### Locating the pressure at which HfNbN2 (P-6m2) attains a given density

For HfNbN2 (P-6m2), the pressure is sought at which the density equals 11.675 g/cm³ to within 0.030 g/cm³. The calculations employ PET-MAD-S 1.6 and were run in UPET. Only the settings 0, 5, 10 and 15 GPa are open to calculation in the present work.

The initial run was made at 0 GPa and produced 11.243 g/cm³. The value obtained so far is too low. Since pressure raises the density, the next run was made at 5 GPa, which gives 11.467 g/cm³.

A linear estimate from the last two results places the target at about 9.6 GPa. The run was made at 10 GPa, the closest setting available, and yielded 11.668 g/cm³. The tolerance is met, and the search is accordingly closed.